Which of 13 lanthanum vacancies has a defect formation energy of 11.7 eV, within 0.4 eV? I calculate the defect formation energy with SevenNet-l3i5 in SevenNet 0.13.0, one candidate at a time. The table below lists the outward shift of the neighbours of each candidate, taken from earlier calculations.

| candidate | crystal structure | defect | mean outward shift of neighbours (Å) |
|---|---|---|---|
| La2O3 | Ia-3 | La vacancy (site 2 of 2), cell of 39 atoms | 0.45 |
| LaRu2Si2 | I4/mmm | La vacancy, cell of 24 atoms | 0.01 |
| LaRhSi3 | I4mm | La vacancy, cell of 24 atoms | -0.01 |
| LaGa3Pd2 | P6/mmm | La vacancy, cell of 35 atoms | -0.03 |
| LaMg2Te3F | P-6m2 | La vacancy, +1.6% biaxial strain in the (0001) plane, cell of 27 atoms | 0.44 |
| LaPb3 | P4/mmm | La vacancy, +1% biaxial strain in the (001) plane, cell of 31 atoms | -0.12 |
| La5YO9 | P3m1 | La vacancy (site 3 of 5), cell of 44 atoms | 0.38 |
| La2Al2I | P6_3/mmc | La vacancy, cell of 29 atoms | 0.02 |
| LaOF | R-3m | La vacancy, cell of 23 atoms | 0.25 |
| La2CuO4 | Cmce | La vacancy, cell of 27 atoms | 0.27 |
| LaGa6Pd | P4/mmm | La vacancy, cell of 31 atoms | -0.04 |
| LaTeCl | Pnma | La vacancy, cell of 23 atoms | 0.12 |
| La3Al2GaO9 | P-3m1 | La vacancy (site 1 of 2), cell of 44 atoms | 0.14 |

I choose the candidates using a trend from earlier results: among lanthanum vacancies, the defect formation energy is mostly higher where the outward shift of the neighbours is larger.

For the La vacancy in LaPb3, the first candidate, I get a defect formation energy of 2.3 eV. Since the value is too low, I move to the La vacancy in La2CuO4, whose outward shift of the neighbours is larger at 0.27 Å. The result is 8.4 eV. I need a higher value, so I go to a crystal with a larger outward shift of the neighbours. For the La vacancy in LaMg2Te3F, with 0.44 Å, I get 5.8 eV. The result for the La vacancy in LaMg2Te3F moved away from the target, against the rule of thumb, so outward shift of the neighbours is not all that counts. I continue the search. Since the value is too low, I move to the La vacancy in La2O3, whose outward shift of the neighbours is larger at 0.45 Å. The result is 12.0 eV. With this result I have found the crystal I was looking for.